Crystals of space group P-43m screened for a given static permittivity

The aim was to find which of 10 crystals of space group P-43m had a static permittivity of 8.92, within 0.07. The static permittivity was calculated for one candidate at a time with r2SCAN+D4 in the unnamed plane-wave code. For each candidate the band gap was known from earlier calculations, as listed in the following table.

| candidate | band gap (eV) |
|---|---|
| Cd4SeS3 | 1.4 |
| Be4SO3 | 3.3 |
| Be4S3O | 3.0 |
| Zn3CdS4 | 2.3 |
| ZnCd3S4 | 1.8 |
| Al3BP4 | 1.3 |
| CuBC4N4 | 3.5 |
| Al3BAs4 | 0.8 |
| Al3BN4 | 4.0 |
| Zn4SeS3 | 2.4 |

Earlier results for crystals of space group P-43m showed that those with a larger band gap mostly had a lower static permittivity. This guided the choice of candidates.

1. The search began with Cd4SeS3, which gave 9.22.
2. Being too high, the result pointed to a larger band gap. ZnCd3S4 (1.8 eV) was calculated next and gave 8.91.

This crystal met the target within the tolerance, so the search ended here.